At what thickness of a film with (010) faces does the minimum direct gap of AlGaPN (Cm) come to 3.736 eV (within 0.100 eV)? To find out, we ran HSE06@PBE calculations in GPAW. The crystal structures had been relaxed with PBEsol before these calculations. The available settings are 3.5, 5.2, 7 and 8.7 Å, and no others can be run.

Starting at 7 Å, we get 1.809 eV. The value is too low, but one run does not show the direction. We try 3.5 Å next and get 3.725 eV. With that, the result is inside the tolerance and no further runs are needed.